**Finding the right maximum zone-centre phonon frequency without LO shift among crystals that contain iron**

Here we search 12 crystals that contain iron for a maximum zone-centre phonon frequency without LO shift of 715 cm⁻¹. The tolerance is 20 cm⁻¹. We calculate one candidate after the other with SevenNet-l3i5 in SevenNet. We already know the mean nearest-neighbour distance of each candidate from earlier calculations:

| candidate | structure | mean nearest-neighbour distance (Å) |
|---|---|---|
| FeCoNi | I4mm | 2.411 |
| LaFe2RuO6 | R3 | 2.036 |
| Ca2FeTeO6 | Fm-3m | 2.124 |
| FeBiBr | Pmn2_1 | 2.532 |
| Fe2Co2Ni | R3m | 2.474 |
| CdFeIrPb | P4mm | 2.788 |
| Fe5Co4Pt | P4/mmm | 2.402 |
| ZnAlFe2Co4 | P4/nmm | 2.452 |
| AlFe3 | Cu3Au type | 2.579 |
| Sc2FeRuO6 | C2/m | 1.966 |
| Fe9CoPt2 | C2/m | 2.471 |
| Fe2CoNi | P2/m | 2.506 |

Earlier results for crystals that contain iron link the two properties the opposite way: a larger mean nearest-neighbour distance mostly comes with a lower maximum zone-centre phonon frequency without LO shift. This holds for crystals that contain iron, and we use it to guide the choice. We start with AlFe3. The result is 351 cm⁻¹. We are below the target. So we look for a smaller mean nearest-neighbour distance. Ca2FeTeO6, at 2.124 Å, gives 735 cm⁻¹. So the search ends here, after two runs. This is the crystal we wanted.